**How we set the volume per atom of YSi2 (P6/mmm) by changing the biaxial strain in the (0001) plane**

We used VASP 6.6.1 with PBEsol to work out which biaxial strain in the (0001) plane gave YSi2 (P6/mmm) a volume per atom of 18.6 Å³, allowing 0.1 Å³ either way. Only the settings 0, +1, +2 and +3 % are admissible for the calculations.

Our first try was at +1 %, which came out at 18.9 Å³. Since stretching a crystal usually gives it more volume, and our value was too high, we went to 0 % next. It came out at 18.6 Å³. So we had hit the target within the tolerance and stopped.